**Share of Sn replaced by Si and the mean nearest-neighbour distance of Ge11Sn5 (Pm)**

The share of Sn replaced by Si is varied until the calculated mean nearest-neighbour distance of Ge11Sn5 (Pm) comes within 0.0070 Å of 2.4433 Å. All runs use SevenNet-l3i5 in SevenNet. Runs are restricted to the settings 0, 40, 60, 80 and 100 %.

The initial run is made at 60 % and gives 2.4828 Å. The result exceeds the target, but one run does not indicate the direction of change. A second run at 80 % gives 2.4462 Å. This satisfies the tolerance. In total the search comprised two runs.